At which biaxial strain in the (010) plane does the density of Fe2NiPt (Pmmm) reach 12.233 g/cm³, within 0.020 g/cm³? Calculations with PBEsol in CP2K are used to answer this question. Calculations are available only at the following settings: -1.6, -0.8, 0, +0.8 and +1.6 %.

A first calculation at 0 % yields 12.328 g/cm³.

It is well established that stretching a crystal usually lowers its density. As the current result was too high, the setting +1.6 % was the sensible next choice, and it returned 12.157 g/cm³.

Drawing a straight line through the last two points places the target near +0.89 %. The run is made at +0.8 %, the nearest possible setting, and returns 12.240 g/cm³.

This meets the target within the tolerance, and three runs were needed in all.

All runs mentioned in the preceding account appear in the table below, listed in the order in which they were performed.

| strain (%) | density (g/cm³) |
|---|---|
| 0 | 12.328 |
| 1.6 | 12.157 |
| 0.8 | 12.240 |